# A survey of crystals of three elements for a chosen formation energy

Our goal is a formation energy of -2.03 eV/atom, within 0.10 eV/atom, and the candidates are 12 crystals of three elements. Each is calculated separately with PBE+U using VASP.

Before the search begins, it helps to recall the volume per atom of each candidate, which earlier calculations have already provided. These values are given in the following table.

<table>
<tr><th>candidate</th><th>structure</th><th>volume per atom (Å³)</th></tr>
<tr><td>Gd3NiIr</td><td>C2/m</td><td>23.9</td></tr>
<tr><td>Eu3MnAg5</td><td>R-3</td><td>25.4</td></tr>
<tr><td>HoCrO3</td><td>Pnma</td><td>11.3</td></tr>
<tr><td>EuBi2S4</td><td>Pnma</td><td>26.5</td></tr>
<tr><td>LuMn2O4</td><td>I4_1/a</td><td>11.1</td></tr>
<tr><td>Ni2SeO6</td><td>P4_2/mnm</td><td>10.1</td></tr>
<tr><td>Eu2Ga5Ru3</td><td>Ibam</td><td>19.2</td></tr>
<tr><td>Ti9MnO20</td><td>C2/m</td><td>10.6</td></tr>
<tr><td>Eu2Rh5B4</td><td>Fmmm</td><td>14.3</td></tr>
<tr><td>Eu2Mn12Co5</td><td>R-3m</td><td>13.7</td></tr>
<tr><td>Mn5MoO8</td><td>C2</td><td>12.6</td></tr>
<tr><td>NiAs2O4</td><td>P4_2/mbc</td><td>14.4</td></tr>
</table>

The choice of candidates is guided by what earlier results show for crystals of three elements, namely that those with a larger volume per atom mostly have a higher formation energy.

Taking HoCrO3 first, we obtain -3.23 eV/atom. The result falls short of the target. We therefore choose Eu2Ga5Ru3, with its larger volume per atom of 19.2 Å³, and the calculation gives -0.32 eV/atom. A linear estimate from the last two results places the target at a volume per atom of roughly 14.6 Å³. Among those left, NiAs2O4, with 14.4 Å³, is nearest, and its result is -1.55 eV/atom. A straight line through the last two results puts the target at a volume per atom of about 12.5 Å³. Of the candidates left, Mn5MoO8 comes nearest, at 12.6 Å³, and it gives -1.99 eV/atom. This is within the tolerance around the target of -2.03 eV/atom, so the crystal sought has been found.